# Finding the number of layers that gives AsI3 (P-31m) a target band gap

Which number of layers brings the band gap of AsI3 (P-31m) to 1.950 eV, within 0.010 eV? The answer is sought with PBE+D3(BJ) in GPAW. Calculations are available only at the following settings: 1, 2, 3 and 4 layers.

We start at 2 layers and obtain 2.067 eV. The value is above the target, but the direction is not yet known, so we try 3 layers. This gives 1.993 eV. Continuing in the same direction, the run at 4 layers yields 1.953 eV. With this value inside the tolerance, no further runs are needed.